# Exercise: setting the in-plane stress of Fe5Co3 (C2/m) by changing the biaxial strain in the (001) plane

Here the task is to tune the biaxial strain in the (001) plane until the in-plane stress of Fe5Co3 (C2/m) is 8.48 GPa, within 1.00 GPa. The runs are done with PBEsol in VASP 6.6.1. In this exercise, calculations are limited to -2.4, -1.2, +1.2 and +2.4 %.

Our first run is at +1.2 %. The result is 4.66 GPa. So far the value is too low. Since more stretching needs more tensile stress, the next run uses +2.4 %, which gives 8.78 GPa. This is within the tolerance, so the search ends here.